# On the thickness of a film with (11-20) faces required for a given surface energy of MgBeSe2 (P3m1)

At what thickness of a film with (11-20) faces does the surface energy of MgBeSe2 (P3m1) reach 0.328 J/m², to within 0.004 J/m²? This question is addressed here by calculations with r2SCAN in VASP 6.6.1. The set of settings at which calculations were possible is limited to 5.8, 7.8, 9.7 and 11.6 Å.

Calculated at 7.8 Å, the value is 0.334 J/m². This value is too high. Since a single run does not indicate in which direction to proceed, a second calculation is made at 5.8 Å, which yields 0.391 J/m². The change took the value further from the target. Reversing direction, a run at 9.7 Å gives 0.325 J/m². This value meets the target of 0.328 J/m² within the tolerance, so no further runs are required.